This section determines the share of Br replaced by Cl for which the band gap of BeBr2 (Ibam) is 5.857 eV within 0.060 eV. All runs use r2SCAN+rVV10 in VASP 6.6.1. Structural relaxation had been carried out beforehand with r2SCAN+D3(BJ). Runs are available at 0, 25, 50, 75 and 100 % and at no intermediate or further settings.

The run at 100 % is the first and gives 6.997 eV. The first run used a setting at one end of the available range, and the result was too high. Only settings on one side are therefore left, and 50 % was run next. It gave 6.334 eV. The straight line through the two most recent results crosses the target at about 14 %. At 25 %, the nearest setting available, the result is 6.059 eV. From the last two runs, a linear estimate gives roughly 7 %. The next run is therefore at 0 %, the nearest possible setting, and gives 5.868 eV. Since this is close enough to 5.857 eV, the search is complete.